**Finding the biaxial strain in the (11-20) plane at which K3Li3AsP (R3m) has a given volume per atom**

We want the volume per atom of K3Li3AsP (R3m) to be 26.975 Å³, within 0.050 Å³. The question is which biaxial strain in the (11-20) plane gives this. Calculations with PBEsol in GPAW 26.7.0 answer it. The allowed settings are -1.5, -0.75, 0, +0.75 and +1.5 %. We cannot run a calculation at any other setting.

The first setting is 0 %. The value there is 26.863 Å³.

The value so far is too low. We know that stretching a crystal usually gives it more volume. So the next setting is +1.5 %, on the side this points to. It gives 27.413 Å³.

The target falls between the values at 0 % and +1.5 %. The next setting, +0.75 %, lies between them. It gives 27.135 Å³.

The settings 0 % and +0.75 % are neighbours. The target 26.975 Å³ lies between their results, but neither result is within the tolerance. The closest is 0 %, with 26.863 Å³. A straight line between the two results reaches the target at about +0.31 %.